The task is to find the pressure at which SrAl2Si2 (P-3m1) has a mean nearest-neighbour distance of 2.6250 Å, within 0.0020 Å. For this, calculations are made with r2SCAN in GPAW 26.7.0. Runs are restricted to a fixed set of settings, namely 0, 1, 2 and 3 GPa.

A value of 2.6595 Å is found in the first run, which is made at 0 GPa. So far the result is too high. It is known that pressure usually brings the atoms closer together. Accordingly, 1 GPa is tried next, and 2.6473 Å is obtained.

From the last two runs, a straight line gives about 2.8 GPa for the target. The closest available setting, 3 GPa, is chosen, and 2.6252 Å is found. This is within the tolerance, so the search is complete.